### How the volume per atom of InB3N4 (P-43m) depends on biaxial strain in the (001) plane: status of the search

My target is a volume per atom of 8.33 Å³ for InB3N4 (P-43m), with a tolerance of 0.01 Å³. I vary the biaxial strain in the (001) plane and calculate each setting with GFN1-xTB in tblite. My runs are restricted to -0.75, 0, +0.75 and +1.5 %.

I started at 0 %, which gives 8.20 Å³. The value so far was too low. Since stretching a crystal usually gives it more volume, I moved to +1.5 %, on the side this points to, and obtained 8.33 Å³. This meets the target within the tolerance, so I concluded the search after two runs.